This page tracks a search for the pressure that brings the band gap of Ga2In3As2P3 (R3m) to 1.18 eV within 0.01 eV, with each run done in the unnamed plane-wave code at the B3LYP level. The crystal structures used here had been relaxed beforehand with PBEsol. Only the settings 0, 1, 2, 3 and 4 GPa are available for runs, so the search is limited to these.

A first run at 0 GPa comes out at 1.09 eV. Since the extreme setting we began with gave a value that was too low, the search could only proceed in one direction. Running 1 GPa next gave 1.18 eV. The result is within the tolerance, which completes the search after two runs.